## Searching point defects in crystals that contain gallium for a chosen change in volume per atom

Among 11 point defects in crystals that contain gallium, we search for one with a change in volume per atom of 4.85 %, within 0.10 %, calculating each candidate in turn with PBE+D3(BJ) in GPAW 26.7.0.

Earlier work has calculated the distance to the site's neighbours for all candidates. The table lists them.

```
candidate,crystal structure,defect,mean distance to neighbours (Å)
Ga8Se5S3,P3m1,"Fe-doped, cell of 48 atoms",2.40
GaTlSeS,P3m1,"I-doped, cell of 32 atoms",2.81
Ga2SeS,P3m1,"Ge-doped, cell of 32 atoms",2.47
AlGaSeS,P3m1,"Zn-doped, cell of 32 atoms",2.37
Ga4SeS3,P3m1,"Br-doped, cell of 32 atoms",2.70
Ga8Te3Se4S,P3m1,"Al-doped, cell of 48 atoms",2.40
Ga2In2Se3S,P3m1,"Hg-doped, cell of 32 atoms",2.63
Ga3InTe2Se2,P3m1,16.7% Si,2.61
Ga4Te3S,P3m1,"Pb-doped, −2% biaxial strain in the (0001) plane, cell of 32 atoms",2.84
GaInTeSe,R3m,25% Pb,2.88
Ga4TeSe2S,R3m,"Cl-doped, cell of 32 atoms",2.68
```

For point defects in crystals that contain gallium, earlier results link the two properties: where the distance to the site's neighbours is larger, the change in volume per atom is mostly larger too. That pattern steers the search.

The first candidate is Pb-doped Ga4Te3S, and its change in volume per atom comes out at 0.32 %.

Since the value lies below the target, we choose GaInTeSe with 25% Pb for its larger distance to the site's neighbours, 2.88 Å. Its result is 4.79 %.

With that, the search finds its crystal and ends.